Selection by minimum direct gap within a set of crystals of space group Pmm2

Which of the 11 crystals of space group Pmm2 has a minimum direct gap of 4.1 eV, within 0.1 eV? To answer this, candidates were calculated one after another with mBJ in VASP. All calculations were carried out on structures relaxed beforehand with PBE. For each candidate the mean atomic mass is already available, and the values are listed below.

| candidate | mean atomic mass (u) |
|---|---|
| ZrTiGe2O6 | 38.03 |
| Zr2HfGeO8 | 46.80 |
| Ta2O5 | 63.13 |
| KScTi2O6 | 27.58 |
| ZnHgTeSe | 118.14 |
| SrZr2SnO6 | 48.48 |
| SiGe7 | 67.06 |
| CdSnSeS | 85.54 |
| CaZr2SnO6 | 43.72 |
| ZrTiSn2O6 | 47.25 |
| Ba2TaBiO6 | 76.06 |

For crystals of space group Pmm2, previous calculations indicate that those with a higher mean atomic mass mostly have a smaller minimum direct gap, and the next candidate was chosen on this basis.

For the first candidate, Zr2HfGeO8, the calculation gave 2.2 eV. Since the value was too low, ZrTiGe2O6 was calculated next, its mean atomic mass of 38.03 u being lower. The result was 2.9 eV. To raise the value, a candidate with a lower mean atomic mass was selected. KScTi2O6, with 27.58 u, gave 4.2 eV. As the value lies within the tolerance, this is the crystal sought, found after three runs.